This search looks for the biaxial strain in the (001) plane at which Zn2SeS (P-4m2) has a density of 4.788 g/cm³, within 0.008 g/cm³. Each run uses PBEsol in ABINIT 10.8.3. Runs are available only at 0, +1, +2 and +3 %.

At 0 %, the first run gives 4.841 g/cm³.

The last result was too high. The next setting was chosen on the side indicated by a known effect. That effect is that stretching a crystal usually lowers its density. With +2 %, the value is 4.765 g/cm³.

A linear estimate from the last two runs puts the target near +1.4 %. The closest setting is +1 %, which gives 4.804 g/cm³.

The result for +1 % lies on one side of 4.788 g/cm³, and the result for +2 % lies on the other. No setting lies between +1 % and +2 %. Neither result is close enough. The nearer result belongs to +1 % and is 4.804 g/cm³. A linear estimate for the target setting is about +1.4 %.

The table below lists all runs described above, in the order in which they were made.

```json
[
  {"strain (%)": 0, "density (g/cm³)": 4.841},
  {"strain (%)": 2, "density (g/cm³)": 4.765},
  {"strain (%)": 1, "density (g/cm³)": 4.804}
]
```